The question here is at which biaxial strain in the (11-20) plane the in-plane stress of MgTe (wurtzite) reaches 1.1 GPa, to within 0.1 GPa. We answer it with PBE calculations in GPAW. Runs were not possible at arbitrary settings. We could use -2, -1, +1 and +2 % and no others.

Our first calculation is at -1 %. The result is -0.5 GPa.

The result so far is too low. Since more stretching needs more tensile stress, the next setting should lie on the side that corrects this, so we ran +2 %, which gave 1.1 GPa. The value is within the tolerance, which completes the search after two runs.